Finding the share of O replaced by S that gives Li2O (antifluorite) a chosen volume per atom

Using SIESTA with LDA, we search for the share of O replaced by S at which Li2O (antifluorite) reaches a volume per atom of 10.992 Å³, within 0.400 Å³. Calculations are available only at the following settings: 0, 25, 50, 75 and 100 %.

We start at 0 % and obtain 7.808 Å³. Since the first run already sat at one end of the range of settings and its value was too low, the remaining candidates all lie on one side of it. Of these, 25 % comes next, and it gives 9.439 Å³. A linear estimate from the last two runs puts the target at about 49 %. The nearest setting we can use is 50 %, and it gives 11.101 Å³. The result lies within the tolerance, so no further runs are needed.

The following table gathers every run from this section, in the order in which it was performed.

| share replaced (%) | volume per atom (Å³) |
|---|---|
| 0 | 7.808 |
| 25 | 9.439 |
| 50 | 11.101 |